Goal: among 9 crystals of space group P2/c, one with a formation energy of -1.7884 eV/atom, within 0.0800 eV/atom. Candidates run one by one with HSE06 in the unnamed plane-wave code.

Mean atomic mass is known for all candidates and listed here:

```
candidate  mean atomic mass (u)
MgWS4                     56.06
MgWO4                     45.36
ScTaO4                    48.32
AlGaCu2O4                 35.97
CuWO4                     51.90
MgWSe4                    87.34
ZnMoO4                    37.55
NbInO4                    45.29
CaCuAuSn2                107.60
```

The choice is guided by earlier results for crystals of space group P2/c: where the mean atomic mass is higher, the formation energy is mostly higher. The first candidate, MgWSe4, gives -0.4534 eV/atom. To bring the result down, MgWS4 was tried, having a lower mean atomic mass of 56.06 u. It gives -0.6467 eV/atom. This is too high, so a crystal with a lower mean atomic mass is taken next: AlGaCu2O4, whose mean atomic mass is 35.97 u. It gives -1.8046 eV/atom. That meets the target. The search ends with this crystal after three runs.